Among 10 crystals of space group I-42m, we look for a maximum atomic spin moment of 1.02 μB, within 0.10 μB. Calculations with r2SCAN in GPAW handle one candidate at a time.

For each candidate, the density of states near the Fermi level comes from earlier calculations. They are listed below.

| candidate | DOS within 0.2 eV of the Fermi level (states/eV per atom) |
|---|---|
| CoCu2SnSe4 | 0.07 |
| BaCaRu2O6 | 0.27 |
| CoCu2PbSe4 | 0.32 |
| KLaRu2O6 | 0.27 |
| CoCu2GeTe4 | 0.19 |
| MnCu2SnTe4 | 0.09 |
| MnCu2SnSe4 | 0.04 |
| CaRu2PbO6 | 0.29 |
| CrCu2SnS4 | 0.31 |
| Cu3BiO4 | 0.50 |

In earlier results for crystals of space group I-42m, those with a higher density of states near the Fermi level mostly had a smaller maximum atomic spin moment. This rule shapes which candidate comes next.

The search opens with CrCu2SnS4. Its maximum atomic spin moment is 3.40 μB.

This is above the target. A candidate with a higher density of states near the Fermi level should help, and Cu3BiO4 has one, at 0.50 states/eV per atom. Its result is 0.34 μB.

This is below the target. A candidate with a lower density of states near the Fermi level should help, and CoCu2PbSe4 has one, at 0.32 states/eV per atom. Its result is 2.19 μB.

The search ends here without a match. Judging by the results so far and the rule that guided the search, the wanted crystal should have a density of states near the Fermi level between 0.32 states/eV per atom and 0.50 states/eV per atom. None of the untried candidates falls in that range. The closest result came from Cu3BiO4, with 0.34 μB.